We look for the strain along [001] under uniaxial stress at which SrO2 (Cmcm) has a volume per atom of 17.242 Å³. A difference of 0.010 Å³ is allowed. The runs use PBEsol in the unnamed code. Only a fixed set of settings can be used. These are 0, +0.75, +1.5 and +2.25 %.

Our first calculation is at +0.75 %. It yields 17.093 Å³. The last run gives a value that is too low. The next setting follows from the fact that stretching a crystal usually gives it more volume. It is +1.5 %, and it gives 17.165 Å³. Fit a straight line to the last two points. It predicts the target at about +2.30 %. So we try +2.25 %, which gives 17.239 Å³. This is close enough to 17.242 Å³. The search ends after three runs.